Target: a film height of 2.824 Å ± 0.005 Å for ZrHfS4 (single layer). The setting varied is biaxial strain in its plane, and each run is a PET-MAD-S 1.6 calculation in UPET 0.3.1. The available settings are limited to -1, 0, +1 and +2 %.

Starting at 0 %, the value obtained is 2.860 Å.

As the result exceeds the target and one run cannot indicate the way to go, a further calculation is done at +1 %, with a result of 2.827 Å. That lies close enough to 2.824 Å, and the search stops after two runs.